Finding the biaxial strain in the (001) plane that gives MgAg3 (Cu3Au type) the wanted volume per atom

The question addressed here is at which biaxial strain in the (001) plane the volume per atom of MgAg3 (Cu3Au type) reaches 16.82 Å³, within 0.01 Å³, and calculations with VASP 6.6.1 at the PBEsol level are used to answer it. Only the settings -2.4, -1.6, -0.8 and 0 % are accessible to the calculations, which restricts the comparison to these points.

A calculation at -0.8 % provides the starting value of 16.88 Å³. The result so far was too high, and since stretching a crystal usually gives it more volume, the next run used -2.4 %, which gave 16.74 Å³. Drawing a straight line through the last two points suggests roughly -1.49 %, so the run is made at the nearest setting, -1.6 %, which yields 16.82 Å³. This lies within the tolerance, and the search ended there.